The maximum zone-centre phonon frequency without LO shift of crystals that contain vanadium and selection of a candidate with the target value

Which of 14 crystals that contain vanadium has a maximum zone-centre phonon frequency without LO shift of 748.8 cm⁻¹, within 20.0 cm⁻¹, was determined by calculating the maximum zone-centre phonon frequency without LO shift of the candidates one by one with MACE-MPA-0 in MACE.

Values of the mean nearest-neighbour distance are available from earlier calculations for all candidates and are collected in the following table.

| candidate | mean nearest-neighbour distance (Å) |
|---|---|
| Ta2VMoC2 (P3m1) | 2.13 |
| VWN2 (P4/mmm) | 2.10 |
| NbVO4 (P-42_1m) | 1.99 |
| Zr2VN3 (P-3m1) | 2.21 |
| VMoGe3As (Cm) | 2.66 |
| NbVSi2 (Pmmm) | 2.55 |
| HfVWC2 (R3m) | 2.14 |
| NbV2Si6 (C222) | 2.50 |
| Ti3VO8 (C2/m) | 1.96 |
| ZrHfVN3 (Imm2) | 2.01 |
| Hf2VCo (P4/mmm) | 2.77 |
| TiVWGe6 (P2) | 2.63 |
| La2VFeO6 (P4/mmm) | 2.13 |
| TiNbV2O8 (Cmmm) | 1.99 |

Earlier results for crystals that contain vanadium show that those with a larger mean nearest-neighbour distance mostly have a lower maximum zone-centre phonon frequency without LO shift. This trend was used to guide the choice of candidates.

The first candidate was La2VFeO6, for which a maximum zone-centre phonon frequency without LO shift of 590.4 cm⁻¹ was obtained. Since the value fell short of the target, Ti3VO8, with a smaller mean nearest-neighbour distance of 1.96 Å, was calculated next, yielding 740.4 cm⁻¹. Since this result lies within the tolerance, the search was concluded with this crystal.